Problem: at which pressure does the change in volume per atom of BaNaNbBiO6 (F-43m) reach -8.3 %, within 0.3 %? Calculations with CHGNet 0.3.0 in the chgnet package answer this. Admissible settings: 4, 8, 12 and 16 GPa. No intermediate values can be computed.

A first calculation at 4 GPa returns -3.4 %.

The first run, made at the end of the available range, gave too high a value. This leaves the settings on one side only. Of these, 12 GPa is next, and it yields -8.1 %. The tolerance is met, so no further run is needed.